### Screening crystals of space group Cmmm for a target maximum zone-centre phonon frequency without LO shift

Among 9 crystals of space group Cmmm, one with a maximum zone-centre phonon frequency without LO shift of 375.0 cm⁻¹, within 10.0 cm⁻¹, is sought. Calculations use PBEsol in the unnamed plane-wave code, one candidate per run.

The table lists the volume per atom of every candidate, taken from earlier calculations.

```
candidate  volume per atom (Å³)
HfSn3O8                   12.28
BaCu3O4                   14.71
TaNb3Ru4                  15.45
Al3CoRu2                  12.62
RuWO4                     10.70
TiNbAl6                   15.62
VWSi4                     12.98
HfW2N                     14.35
ZrHf3N4                   11.50
```

Earlier results for crystals of space group Cmmm mostly pair a larger volume per atom with a lower maximum zone-centre phonon frequency without LO shift. The next candidate is chosen on that basis.

1. Starting with Al3CoRu2, the calculated maximum zone-centre phonon frequency without LO shift is 387.1 cm⁻¹.
2. VWSi4 follows, chosen for its larger volume per atom of 12.98 Å³. Result: 433.9 cm⁻¹.
3. The result for VWSi4 moved away from the target, against the rule of thumb. Volume per atom is not the only factor. To bring the value down, HfW2N (volume per atom 14.35 Å³, so larger) is tried: 617.9 cm⁻¹.
4. HfW2N shifted the value the wrong way. Volume per atom does not account for everything here. To bring the value down, TiNbAl6 (volume per atom 15.62 Å³, so larger) is tried: 380.4 cm⁻¹.

The result lies within the tolerance, so the search stops at this crystal.